# Locating a wanted work function among sheets that contain niobium

Among 10 sheets that contain niobium, the search looks for a work function of 5.384 eV, within 0.030 eV. Each candidate receives its own calculation with PBE+D3(BJ) in GPAW.

Earlier calculations provide the mean nearest-neighbour distance of every candidate. The table shows these values.

```
candidate                         form  mean nearest-neighbour distance (Å)
YNbSe4                        3 layers                                 2.63
ZrHfNbS6                      2 layers                                 2.50
TaNb2Se6                  single layer                                 2.58
Nb2NiS5                   single layer                                 2.34
NbBiCl                    single layer                                 2.70
NbWSe4                        2 layers                                 2.55
TaNbO4                    single layer                                 2.03
NbS2       parallel, S over a deeper S                                 2.47
NbSnS4                        2 layers                                 2.47
NbSbSe4                   single layer                                 2.62
```

Among sheets that contain niobium, a larger mean nearest-neighbour distance mostly goes with a smaller work function, according to earlier results. The search uses this to choose candidates. The first result, for NbSbSe4, is 5.242 eV. Too low. A candidate with a smaller mean nearest-neighbour distance follows, namely TaNb2Se6 at 2.58 Å, and yields 4.944 eV. The result for TaNb2Se6 moves away from the target, against the rule of thumb, so the mean nearest-neighbour distance does not settle the matter alone. Since the value lies below the target, the search picks NbS2, whose mean nearest-neighbour distance of 2.47 Å is smaller. It gives 5.389 eV. The search ends here, after three runs, with this crystal as the answer.